# Worked solution: matching the band gap of C (diamond) by choice of thickness of a hydrogen-capped film with (110) faces

I search for the thickness of a hydrogen-capped film with (110) faces at which the band gap of C (diamond) comes to 2.8 eV, accepting a deviation of 0.1 eV. Each run is a PBE calculation in GPAW. Runs are only possible at 3.8, 5, 6.3 and 7.5 Å.

The first run, at 7.5 Å, gives 2.2 eV.
Starting from the extreme setting gave a value that is too low, so I move inward to 6.3 Å. The result is 2.3 eV.
The direction was right, the step too small, so I try 5 Å further on, which gives 2.4 eV.
Since the last step helped but did not reach the target, I go further, to 3.8 Å. The result is 2.8 eV.
That is close enough to the target of 2.8 eV, and I stop.